Finding the strain along [11-20] under uniaxial stress that gives Sc2AlN3 (P-3m1) the wanted volume per atom

For Sc2AlN3 (P-3m1), we look for the strain along [11-20] under uniaxial stress at which the volume per atom comes to 10.144 Å³, allowing 0.009 Å³ either way. We use PBEsol in the unnamed code for each calculation. We can only run the calculations at the following settings: -1, 0, +1 and +2 %. Values in between are not available.

For a start, we try 0 %, which gives 10.203 Å³. The current result is too high. We can use what we know, namely that stretching a crystal usually gives it more volume, to pick −1 % as the next setting. It gives 10.144 Å³. We have hit the target of 10.144 Å³ closely enough, so no more runs are needed. In total the search took two runs.